Which pressure gives Cd3SnTe2S2 (P4/mmm) the wanted volume per atom

I want the pressure at which Cd3SnTe2S2 (P4/mmm) has a volume per atom of 25.16 Å³, to within 0.04 Å³. To find it, I run r2SCAN calculations in VASP 6.6.1. I can only carry out calculations at 0, 0.5, 1 and 2 GPa and at no other setting.

My first calculation is at 0 GPa, and the result is 25.51 Å³.

With the value too high, I use the fact that pressure lowers the volume per atom and pick 1 GPa next. This gives 25.08 Å³.

With the target between the values at 0 GPa and 1 GPa, I go to 0.5 GPa and find 25.29 Å³.

The target of 25.16 Å³ lies between the results for 0.5 GPa and 1 GPa, which are neighbouring settings, but neither result is within the tolerance. The closest is 1 GPa, with 25.08 Å³. A straight line between the two results reaches the target at about 0.81 GPa.

All runs from the steps above are listed below in the order I made them.

| pressure (GPa) | volume per atom (Å³) |
|---|---|
| 0 | 25.51 |
| 1 | 25.08 |
| 0.5 | 25.29 |